# Finding a target effective hole mass among crystals that contain lithium

This search covers 13 crystals that contain lithium. The target is an effective hole mass of 1.714 mₑ, within 0.090 mₑ. We run PBEsol in VASP 6.6.1 for one candidate at a time. Here is the band gap for each candidate, taken from earlier calculations.

```
candidate          structure  band gap (eV)
LiBr                wurtzite            4.8
LiSbSe2                 P3m1            0.4
LiTaO3                P4/mbm            2.4
Li3Bi                  Fm-3m            0.4
SrLi2Nb2O7              Cmcm            1.8
Li4ZnP2                 R-3m            0.7
LiHS                  Pmc2_1            3.3
LiAgS                   Cmcm            1.7
Cs3RbLi2In2I12           R3m            1.0
LiAlC           half-Heusler            0.7
LiAl4Ag3O8                C2            1.2
LiLu4CuAg2S8              Cm            1.8
NaLi2AgH8N4               C2            2.2
```

Among crystals that contain lithium, the effective hole mass is mostly larger where the band gap is larger. This is known from earlier results. We choose candidates with it in mind.

We start with Li3Bi. Its effective hole mass comes out as 0.215 mₑ. The result is too low. Next comes a crystal with a larger band gap. We take NaLi2AgH8N4 (2.2 eV) and get 1.775 mₑ. This matches the target of 1.714 mₑ. The search ends here.